Which pressure gives ZnS (zinc blende) a volume per atom of 18.73 Å³, within 0.07 Å³? This is determined with PBE in VASP. The settings open to calculation are 0, 1.5, 3 and 6 GPa, and no others.

At 0 GPa the result is 20.18 Å³. The current value is too high. It is known that pressure lowers the volume per atom. The next setting is therefore 1.5 GPa, giving 19.77 Å³. Taking the last two runs as a straight line, the target falls at about 5.3 GPa. The closest setting available, 6 GPa, yields 18.76 Å³. This is within the tolerance. The search is complete after three runs.